I had 10 crystals of three elements and wanted one with a maximum atomic spin moment of 2.830 μB, give or take 0.200 μB. Using LDA in SIESTA, I calculated the maximum atomic spin moment for one candidate after another. The atomic positions and cells had been relaxed with rVV10 before I ran these calculations. Earlier calculations already give the density of states near the Fermi level of each candidate, and I have collected them in the table below.

```
candidate  structure  DOS within 0.2 eV of the Fermi level (states/eV per atom)
CoPd5I2       I4/mmm                                                      1.404
VPt2S6          C2/m                                                      0.477
Pt2MoS6         C2/m                                                      0.501
IrMoSe4         P2/m                                                      0.806
CoPS3           C2/m                                                      0.626
Mn2Pb2Te5      P-3m1                                                      0.358
Cr2Pb2Te5      P-3m1                                                      0.317
CrPS3           C2/m                                                      0.372
MoSn2Se6        C2/m                                                      0.635
MnPSe3          C2/m                                                      0.293
```

Among crystals of three elements, earlier results suggest that a higher density of states near the Fermi level mostly goes with a smaller maximum atomic spin moment. That gave me a way to choose.

I started with CoPS3, which gives 0.000 μB.

Since the value is too low, I chose MnPSe3, with a density of states near the Fermi level of 0.293 states/eV per atom, which is lower. The result is 4.415 μB.

Drawing a straight line through the last two results, I expect the target near a density of states near the Fermi level of 0.413 states/eV per atom. The closest candidate left is CrPS3, at 0.372 states/eV per atom, which gives 2.702 μB.

This is the crystal I was looking for, and the search ends after three runs.